Search among crystals that contain gallium for a specified minimum direct gap

This entry records the search for a crystal, among 16 crystals that contain gallium, with a minimum direct gap of 5.754 eV, within 0.200 eV. The minimum direct gap is calculated with PBE0@PBE in GPAW, one candidate at a time. The calculations start from structures that had already been relaxed at the PBEsol level. The following table lists the candidates together with their mean atomic mass, which is already known.

| candidate | structure | mean atomic mass (u) |
|---|---|---|
| GaInHgS4 | Aem2 | 73 |
| MgGa2GeN4 | I-4 | 37 |
| Ga2InP3 | I-4m2 | 58 |
| NbGaPb2O6 | P4/mmm | 67 |
| MgGa2O4 | spinel | 33 |
| GaAlP2 | P3m1 | 40 |
| GaInO3 | R-3 | 47 |
| Ga3As2P | P3m1 | 65 |
| ZnGa4CdO8 | F-43m | 42 |
| BaGa2O4 | Cc | 49 |
| Ga3In2As5 | C2 | 81 |
| Al2GaInSe6 | Pm | 71 |
| Al2GaIn3P6 | P3m1 | 54 |
| Al2GaBSb2As2 | Cm | 66 |
| Al2GaP3 | I-4m2 | 36 |
| GaInTl2F6 | Fm-3m | 71 |

The search is guided by earlier results for crystals that contain gallium: in these, a higher mean atomic mass is mostly accompanied by a smaller minimum direct gap. Calculated first, NbGaPb2O6 gives a minimum direct gap of 3.352 eV. With the value too low, MgGa2GeN4 is chosen next for its lower mean atomic mass of 37 u. The calculation returns 3.910 eV. Too low. The search turns to MgGa2O4, whose mean atomic mass of 33 u is lower, and finds 5.788 eV. With this result inside the tolerance, the crystal sought has been found after three runs.